# GaIn3P4 (P-43m): setting the volume per atom by adjusting the strain along [110] under uniaxial stress

The question was at which strain along [110] under uniaxial stress the volume per atom of GaIn3P4 (P-43m) reaches 24.222 Å³, to within 0.020 Å³. I've tried to answer it with MACE-MPA-0+D3(BJ) calculations in MACE 0.3.16. We can run at -3, -2, -1 and 0 %, but not at anything in between or beyond those.

I started at 0 %, which gave 24.473 Å³. So far the value had come out too high. As stretching a crystal usually gives it more volume, the sensible next step was −2 %, and that run gave 24.279 Å³. A straight line through the last two runs reaches the target at about −2.6 %. The nearest available setting is −3 %, which gave 24.179 Å³. So the search ends without a match. The target, 24.222 Å³, falls between the results for the neighbouring settings −3 % and −2 %, and neither is within the tolerance. The closest result is 24.179 Å³, for −3 %. On a straight line between the two, the target would be met at about −2.6 %.